# Zn3TeS2 (P3m1): band gap as controlled by biaxial strain in the (0001) plane

Using HSEsol in VASP, the biaxial strain in the (0001) plane was adjusted from run to run to bring the band gap of Zn3TeS2 (P3m1) to 1.14 eV, within 0.01 eV. Before these calculations, all geometries had been optimised using LDA. The available settings are limited to -2, -1, 0, +1 and +2 %.

Run 1 is at 0 % and gives 1.26 eV.
Too high so far. To establish the direction, a second point is taken at -2 %, which yields 1.14 eV.
As this is close enough to the target of 1.14 eV, no further runs were needed.